The goal: among 12 crystals that contain germanium, find a minimum direct gap of 3.310 eV. Within 0.200 eV is fine. The minimum direct gap comes from HSE06, run in VASP, candidate by candidate. The structures weren't relaxed with the same method. That was done beforehand with r2SCAN.

For each candidate we already know the mean atomic mass. Here it is:

| candidate | mean atomic mass (u) |
|---|---|
| HfSi2GeO8 (Immm) | 36.3 |
| MgGeP2 (P-4m2) | 39.7 |
| SiGe4Sn (P2_1) | 72.9 |
| Sc2GeTe3Se (Imm2) | 89.2 |
| ScAuGe (half-Heusler) | 104.9 |
| HfGeO4 (P4/nbm) | 52.5 |
| ZrHfGe2O8 (Amm2) | 45.2 |
| ZrSiGe2O6 (Pmm2) | 36.1 |
| ZnGeP2 (P-4m2) | 50.0 |
| Ge8Se5S3 (C2/m) | 67.0 |
| HfSi2GeO8 (Pm) | 36.3 |
| GeO2 (P6_222) | 34.9 |

In crystals that contain germanium, earlier results link the two the other way round. A higher mean atomic mass mostly means a smaller minimum direct gap. We let that steer the choice.

1. For ZnGeP2, the minimum direct gap is 1.158 eV. That's our starting point.
2. Too low. So next we want a lower mean atomic mass. That's GeO2, at 34.9 u. It gives 5.316 eV.
3. Draw a straight line through the last two results. Target at a mean atomic mass of about 42.2 u. So we take MgGeP2, whose mean atomic mass is 39.7 u. That gives 1.096 eV.
4. The value is too low, so we move to a lower mean atomic mass. We take ZrSiGe2O6 (36.1 u) and get 3.390 eV.

That is within the tolerance of the target. So we have found it, after four runs.